The question is what strain along [100] under uniaxial stress brings the uniaxial stress of Pb2TeS (P4/mmm) to 0.4 GPa, give or take 0.1 GPa. It is settled by PBE calculations in VASP. The available settings are -1.5, -0.75, +0.75 and +1.5 %, and no others.

At -1.5 %, the first calculation gives -0.8 GPa. -0.75 % is tried next because the value so far is too low and more stretching needs more tensile stress. The result is -0.4 GPa. On a linear estimate the target lies at about +0.75 %. The nearest setting that can be used is +0.75 %. It gives 0.4 GPa. That is within the tolerance, so the search ends here.